The question for AlIn3N4 (Pc) is at which biaxial strain in the (001) plane its density reaches 6.022 g/cm³, within 0.010 g/cm³. I am answering it with MACE-MPA-0 calculations in MACE. I have set up calculations at -1, 0, +1 and +2 % only. Settings between these values are not possible.

At -1 % I get 6.172 g/cm³. The value so far was too high. Since stretching a crystal usually lowers its density, I moved to 0 %, on the side this points to, and obtained 6.100 g/cm³.

The linear estimate from the last two runs is about +1.1 %. At +1 %, the nearest setting I can use, the result is 6.029 g/cm³. That is close enough to the target of 6.022 g/cm³, and the search ends here.